This search goes through 13 crystals of three elements looking for a volume per atom of 41.7 Å³ within 1.0 Å³. The volume per atom of each candidate comes from a separate PET-MAD-S 1.6+D3(BJ) calculation in UPET.

The table below lists the mean atomic mass of each candidate, which is already known.

```
candidate	mean atomic mass (u)
CaV2O6 (C2/m)	26.44
Al2SiO5 (C2/c)	20.26
MgGeO3 (Cmcm)	28.99
Ga2SeS (P6_3mc)	62.62
In4SeS3 (Pm)	79.30
Rb8SeS3 (Pm-3m)	71.57
BaSrBi (Imm2)	144.64
GaInP2 (P3m1)	61.62
Cd5Se2S3 (Cm)	81.62
CaMoN2 (P6_3/mmc)	41.01
Li2BrCl (R-3m)	32.31
Mg2SnBr6 (C2/m)	71.86
Zn2TeS (P3m1)	72.60
```

Previous results for crystals of three elements show volume per atom mostly increasing with mean atomic mass, so the candidates are chosen with that in mind.

To begin, we calculate Rb8SeS3 and obtain 39.0 Å³. We need to go up, so we try In4SeS3, whose mean atomic mass of 79.30 u is higher. The calculation gives 24.5 Å³. The rule of thumb did not hold for In4SeS3, whose result moved away from the target. So mean atomic mass alone does not decide it. Since we fell short, the next choice is BaSrBi, with a higher mean atomic mass of 144.64 u. Its result is 41.0 Å³. The result lies within the tolerance, which makes this crystal the answer.